At what biaxial strain in the (0001) plane does the density of BN (P-6m2) come to 2.24 g/cm³, within 0.01 g/cm³? Calculations with optB88-vdW in SIESTA provide the answer. Only a fixed set of settings could be run, namely 0, +1, +2 and +3 %.

At 0 %, the first calculation yielded 2.34 g/cm³. The last result was too high, and because stretching a crystal usually lowers its density, the following run used +2 %. It returned 2.24 g/cm³. This falls within the tolerance, and the search was complete.